The aim is to find the biaxial strain in the (010) plane at which the volume per atom of Ni2SiGe (Pmc2_1) equals 12.514 Å³, within a tolerance of 0.020 Å³. The calculations use PBEsol in VASP. The set of settings at which calculations were possible is limited to 0, +1, +2 and +3 %.

A first run is made at 0 %, giving 12.471 Å³. The value obtained so far is too low. Since stretching a crystal usually gives it more volume, the next run uses +2 %, which gives 12.683 Å³. The results at 0 % and +2 % lie on either side of the target, so the next run is placed between them, at +1 %. It gives 12.578 Å³. No setting satisfies the requirement. The target, 12.514 Å³, falls between the results obtained with the neighbouring settings 0 % and +1 %, and neither is within the tolerance. Setting 0 % comes nearest, with 12.471 Å³. Interpolating linearly between the two gives approximately +0.4 %.